This memo tracks a search through 14 crystals that contain tin for a minimum direct gap of 3.096 eV, within 0.200 eV. Each candidate is run separately with mBJ in VASP. The geometries were taken as relaxed with HSE06, a different method from the one used for these results.

The mean atomic mass of each candidate is already known and is listed below.

```
candidate	mean atomic mass (u)
MgAg2SnSe4 (I-42m)	84.33
Li8SiSnO8 (Amm2)	18.35
GeSnO3 (cubic perovskite)	47.87
GeSnS4 (I-4)	53.26
BaCaSn2O6 (P4/mmm)	51.08
SrSnO3 (I4/mcm)	50.87
Ba2SnO4 (I4/mmm)	65.34
SrSnO3 (Imma)	50.87
Li8TiSnO8 (Amm2)	19.45
Li8ZrSnO8 (Amm2)	21.86
Cd2Sn2AsP3 (C2)	78.76
SnPb3O4 (I4mm)	100.54
Mg2GeSnO6 (C2/m)	33.59
Ba3Ti2SnO9 (P-3m1)	51.36
```

Among crystals that contain tin, those with a higher mean atomic mass mostly have a smaller minimum direct gap, judging by earlier results. That shapes which candidate we try.

The first candidate is SrSnO3 (Imma), and its minimum direct gap comes out at 3.524 eV. The result is above target, so a higher mean atomic mass is called for. GeSnS4 has 53.26 u and comes out at 3.219 eV. The search is done, since this crystal is the match. Total: two runs.